The task is to find the share of Se replaced by Te at which Mo3Se4 (R-3) has a lattice parameter c of 11.210 Å, to within 0.002 Å. The lattice parameter c is calculated with r2SCAN+D3(BJ)-ATM in the unnamed code. Only the settings 0, 3.12, 6.25 and 12.5 % are available for the runs, so the answer has to be one of these.

At 0 %, the first calculation gives 11.282 Å. Next comes 6.25 %, which gives 11.211 Å. It is chosen because the first run, made at the extreme setting, gave a value that was too high, so only settings on the opposite side are left to try. Since this value lies within the tolerance, no further run is needed.